**Adjusting share of As replaced by Sb to reach a set lattice parameter a in In2AsP (P3m1)**

For In2AsP (P3m1), the share of As replaced by Sb was sought at which the lattice parameter a equalled 4.367 Å to within 0.007 Å. The runs used PBEsol in the unnamed plane-wave code. Only the settings 0, 33.3, 66.7 and 100 % were available for the runs.

At 66.7 %, the first run gave 4.317 Å. As the value fell short of the target and one run could not show the direction, a second run was made at 0 %. It returned 4.219 Å. The last step had gone the wrong way, so the next run was made at 100 %, on the other side. It gave 4.367 Å. The tolerance was met at this point, and the search ended.